The question here is which of 10 crystals that contain oxygen has a band gap of 8.21 eV, within 0.10 eV. The band gap is calculated with r2SCAN0 in the unnamed code, one candidate at a time. Before these calculations, all structures were relaxed with PBEsol. We already know the mean atomic mass of every candidate, as the table below shows.

| candidate | mean atomic mass (u) |
|---|---|
| La2TiPbO6 (R-3) | 62.9 |
| LuAlGa2O6 (R3) | 43.7 |
| ZrTiPb2O6 (R3m) | 64.9 |
| Ba2YNbO6 (Fm-3m) | 55.2 |
| LaAl2BiO6 (P4/nbm) | 49.8 |
| KClO3 (P2_1/m) | 24.5 |
| YNbCd2O6 (Fm-3m) | 50.3 |
| SiGeO4 (P2_1) | 27.5 |
| LuScZr2O7 (Imma) | 46.8 |
| SnSiO4 (P2_1) | 35.1 |

In earlier results for crystals that contain oxygen, the mean atomic mass and the band gap mostly move in opposite directions, those with a higher mean atomic mass having a smaller band gap. We follow this trend in choosing.

1. We begin with Ba2YNbO6, which gives 5.63 eV.
2. That falls short, so a crystal with a lower mean atomic mass is next. For SnSiO4, with a mean atomic mass of 35.1 u, we find 6.09 eV.
3. This is too low, so we turn to a crystal with a lower mean atomic mass: KClO3, with 24.5 u. It gives 8.23 eV.

This is the crystal we wanted, and the search ended after three runs.